Which of 8 crystals that contain magnesium has a mean nearest-neighbour distance of 2.80 Å, within 0.02 Å? Candidates are calculated one after another with PBE+D3 in CP2K.

The table lists the candidates with their known mean atomic masses.

```
candidate              mean atomic mass (u)
MgZnBr4 (Cmmm)                           68
Mg3ZnSe4 (Pm-3m)                         57
MgTe (zinc blende)                       76
MgAuSn (half-Heusler)                   113
CaMg3O4 (Pm-3m)                          22
CaMg2N2 (P-3m1)                          23
MgZnCl4 (Cmmm)                           39
MgSe (rock salt)                         52
```

For crystals that contain magnesium, earlier results show that the mean nearest-neighbour distance is mostly larger where the mean atomic mass is higher. This rule guides which candidate comes next. For CaMg2N2, the first candidate, the calculation gives 2.23 Å. Since the result falls short of the target, MgTe follows, its mean atomic mass being higher at 76 u. The result is 2.80 Å. This crystal matches the target of 2.80 Å and is the one that was looked for. The search ends after two runs.